**Finding the pressure that gives Ti6GaSb (P-6m2) its wanted volume per atom**

At which pressure does the volume per atom of Ti6GaSb (P-6m2) reach 16.819 Å³, within 0.060 Å³? Calculations with PBE in GPAW answer this. The available runs use 0, 2.5, 5, 7.5 and 10 GPa, and nothing lies in between.

Starting at 0 GPa, we find 17.122 Å³. The current result is too high. Since pressure lowers the volume per atom, the next run moves to 5 GPa, which gives 16.481 Å³. A straight line through the last two runs reaches the target at about 2.4 GPa. The nearest available setting is 2.5 GPa, and it gives 16.786 Å³. The search ends here, since the result matches 16.819 Å³ within the tolerance.

The table below lists every run described above, in the order in which we make them.

| pressure (GPa) | volume per atom (Å³) |
|---|---|
| 0 | 17.122 |
| 5 | 16.481 |
| 2.5 | 16.786 |